One at a time, candidates from 15 crystals that contain oxygen are calculated with PET-OMAD-S in UPET 0.3.1, until one shows a basal-plane lattice thermal conductivity at 300 K of 201 W/(m K) within 1 W/(m K). The candidates and their known mean atomic mass are as follows:

| candidate | structure | mean atomic mass (u) |
|---|---|---|
| YVO4 | I4_1/a | 33.97 |
| SiO2 | I-42d | 20.03 |
| CaMgO2 | R-3m | 24.10 |
| Y2O3 | P-3m1 | 45.16 |
| NaNbO3 | R3c | 32.78 |
| MgCd3O4 | P-4m2 | 53.19 |
| NaTlO2 | R-3m | 64.84 |
| LaAlO3 | R-3c | 42.78 |
| CaSnB2O6 | R-3 | 27.64 |
| B6O | R-3m | 11.55 |
| LiGeBO4 | I-4 | 22.05 |
| Ga2O3 | R-3c | 37.49 |
| Mg3ZnGe2O8 | R-3m | 29.40 |
| MgCdO2 | I-42d | 42.18 |
| MgSnB2O6 | R-3 | 26.06 |

In earlier results for crystals that contain oxygen, mean atomic mass and basal-plane lattice thermal conductivity at 300 K have mostly moved in opposite directions, a higher mean atomic mass going with a lower basal-plane lattice thermal conductivity at 300 K. This helps decide which candidate to try.

For the first candidate, NaNbO3, the result is 3 W/(m K). Too low, so B6O is tried next, with a lower mean atomic mass of 11.55 u. Its result is 201 W/(m K). With this result the target is met, and the search among the crystals is complete.